Here we search for the pressure that gives Mo4SeS7 (P3m1) a change in volume per atom of -3.36 %, within 0.20 %, using PBE+D3(BJ) in VASP. Only the settings 1, 2, 3 and 4 GPa are available for runs.

The search begins at 1 GPa, which gives -1.82 %. The first result, taken at an end of the range, was too high. That leaves settings on one side only, so we go on with 3 GPa, which yields -4.63 %. From the last two runs, a linear estimate puts the target at about 2.1 GPa. At 2 GPa, the nearest available setting, the result is -3.33 %. The result is within the tolerance, so no more runs are needed. The search took three runs.